We search 16 crystals that contain gallium for a band gap of 0.71 eV, within 0.06 eV, calculating one candidate after another with PBEsol in the unnamed code.

Earlier calculations give the formation energy of each candidate. The table below lists them.

| candidate | structure | formation energy (eV/atom) |
|---|---|---|
| AgGaS2 | P3m1 | -0.42 |
| AlGa2Sb4As | P-4m2 | 0.06 |
| GaAgO2 | P3m1 | -1.22 |
| Al3Ga4InSb8 | Pm | -0.11 |
| AlGa3Sb2As2 | Cm | -0.20 |
| Na4AlGaNi2F14 | C2/m | -2.61 |
| TaGaCd2Bi4 | Pmm2 | 0.47 |
| Ga3Pt2 | P-3m1 | -0.61 |
| GaInO3 | R-3c | -1.68 |
| NbGaRhRu | P4mm | -0.46 |
| Gd2GaAu2Sb | P-6m2 | -0.81 |
| AlGaP2O8 | C2 | -2.43 |
| Y4AlGaIn4N10 | Pm | -0.73 |
| Ga3Sb2As | Cmc2_1 | -0.16 |
| AlGaSbP | P3m1 | -0.25 |
| AlGaCu2Te4 | I-4 | -0.26 |

The choice follows a trend seen for crystals that contain gallium. Earlier results show that a higher formation energy mostly comes with a smaller band gap.

1. We start with AlGa2Sb4As: 0.00 eV.
2. Below the target, so a lower formation energy is next: AgGaS2 with -0.42 eV/atom. Result: 0.71 eV.

That matches the target 0.71 eV within the tolerance, so this is the crystal we wanted.